Find one of 9 crystals of space group F-43m whose Young's modulus is 70.81 GPa, within 3.00 GPa. You compute the candidates one after another using PET-MAD-S 1.6 in UPET 0.3.1. The following table shows, for each candidate, the volume per atom that earlier calculations report.

| candidate | volume per atom (Å³) |
|---|---|
| GaInSb2 | 32.01 |
| Zn4TeO7 | 13.13 |
| KMg2Ga | 25.99 |
| MgSc4ZnSe8 | 24.34 |
| Ta4AlTe4Se4 | 25.69 |
| HfTaAl4 | 16.15 |
| KLaCd4 | 26.56 |
| CsKTeCl6 | 30.91 |
| CaY4CdSe8 | 29.83 |

Past results for crystals of space group F-43m guide the search. In these crystals a larger volume per atom mostly means a lower Young's modulus.

KLaCd4 comes first, with a Young's modulus of 54.46 GPa. Too low, so you choose Ta4AlTe4Se4, whose volume per atom is smaller at 25.69 Å³. The calculation gives 46.13 GPa. The result for Ta4AlTe4Se4 moves away from the target, against the rule of thumb, so the volume per atom is not all that counts. The search continues. To raise the value, you take MgSc4ZnSe8, with a smaller volume per atom (24.34 Å³), and obtain 72.06 GPa. The value is close enough to 70.81 GPa, so this crystal is the answer.